The aim here is to find the biaxial strain in the (11-20) plane that gives W3Mo (R-3m) a volume per atom of 16.123 Å³, within 0.040 Å³. I ran the calculations with PET-MAD-S 1.6 in UPET. The settings are limited to 0, +1.2, +2.4 and +3.6 %, so any run has to use one of them.

I began with a run at 0 % and got 15.873 Å³. The current value is too low. Stretching a crystal usually gives it more volume, so I chose +1.2 % as the next setting. It gave 16.110 Å³. Since this lies within the tolerance, no further runs were needed. The search took two runs in total.